## Adjusting strain along [110] under uniaxial stress to reach a target mean nearest-neighbour distance in Tl2CdSnTe4 (I-42m)

For Tl2CdSnTe4 (I-42m), the strain along [110] under uniaxial stress is varied until the mean nearest-neighbour distance comes to 3.029 Å within 0.001 Å, with each run calculated by MACE-MPA-0 in MACE. At present, the calculations can be carried out at -1.5, -0.75, 0, +0.75 and +1.5 % only.

Starting at 0 %, the calculation gives 3.036 Å. So far the result is too high. It is known that stretching a crystal usually moves its atoms apart. Following this, the search moves to -0.75 % and obtains 3.032 Å. Following a linear estimate from the last two results, the target lies near -1.31 %, so the next run is at -1.5 %. It gives 3.029 Å. Being within the tolerance, this result concludes the search.